I want to find the biaxial strain in the (001) plane at which AuPdSn8 (C222) has a density of states near the Fermi level of 0.435 states/eV per atom, within 0.004 states/eV per atom. For this I use PBE in GPAW 26.7.0. Runs are possible at -2, -1, 0, +1 and +2 %, and at no other settings.

I begin at 0 %, which gives 0.415 states/eV per atom. The value is too low. With only one run I cannot yet tell in which direction to move, so I make a second run at +2 %, which gives 0.465 states/eV per atom.

The linear estimate from the last two runs is about +0.8 %. The nearest setting I can use is +1 %, and there I obtain 0.436 states/eV per atom. That meets the target 0.435 states/eV per atom within the tolerance, and I stop.